For LiNbO3 (R3c), the biaxial strain in the (11-20) plane was sought at which the in-plane stress equalled 1.38 GPa to within 0.30 GPa. The runs used HSE06 in the unnamed code. Calculations could be carried out only at -1, -0.5, +0.5 and +1 %.

The search began at -0.5 %, which gave -1.27 GPa.

At this point the result was too low. It is known that more stretching needs more tensile stress. The search therefore moved to +0.5 %, which gave 1.23 GPa.

This value was accepted as within the tolerance, which ended the search.